The share of Rh replaced by Cu is varied until the density of Rh (fcc) equals 11.7 g/cm³ to within 0.2 g/cm³. Each run is a calculation with PET-MAD-S 1.6 in UPET. The set of admissible settings is restricted to 0, 25, 75 and 100 %.

A first calculation is carried out at 100 %. It gives 9.2 g/cm³. With the first run placed at the limit of the range and its value below the target, the choice of direction is fixed. The workflow proceeds to 25 %, for which the result is 11.6 g/cm³. The deviation from 11.7 g/cm³ is within the tolerance. The search is therefore complete after two runs.